Of 11 crystals that contain tellurium, one is sought whose transverse speed of sound comes to 1.4 km/s, within 0.1 km/s. Each candidate is calculated in turn with PBEsol in VASP.

The mean atomic mass of the candidates, known in advance, is listed below.

| candidate | mean atomic mass (u) |
|---|---|
| MgZnCd2Te4 (Pmm2) | 103 |
| HgCdTe2 (P6_3mc) | 142 |
| ZnCdTe2 (I-42d) | 108 |
| Mg3Zn3Te5Se (P31m) | 82 |
| SrPdTe (I4_1md) | 107 |
| Zn4TeSe2S (Pm) | 72 |
| SrMnTeO6 (P312) | 41 |
| Hg4Te3S (P-43m) | 152 |
| RbBiTe2 (R-3m) | 137 |
| Mg2AlAgTe4 (I-42m) | 87 |
| ZnCd3Te2SeS (Cm) | 96 |

Earlier results for crystals that contain tellurium show that those with a higher mean atomic mass mostly have a lower transverse speed of sound. This guides the choice among the candidates. The calculation for Zn4TeSe2S comes first and yields 2.3 km/s. The result is too high. A crystal with a higher mean atomic mass follows, RbBiTe2 at 137 u, and gives 1.6 km/s. To lower the result, a crystal with a higher mean atomic mass is taken: Hg4Te3S (152 u). Its result is 1.2 km/s. A straight line through the last two results puts the target at a mean atomic mass of about 144 u. Of the crystals left, HgCdTe2 comes nearest (142 u) and gives 1.4 km/s. Its result meets the target of 1.4 km/s within the tolerance, and the search among the crystals ends.